Which pressure puts the lattice parameter c of Re2Mo2Se7S (P3m1) at 25.2394 Å, within 0.0600 Å? Calculations with rev-vdW-DF2 in Quantum ESPRESSO 7.5 settle it. Runs are only available at 0, 2, 4 and 6 GPa.

The first run, at 0 GPa, gives 25.7595 Å. Since pressure usually shortens the lattice parameters and the value so far is too high, 2 GPa is the next setting to try. It gives 25.2059 Å. This is within the tolerance, and the search is done.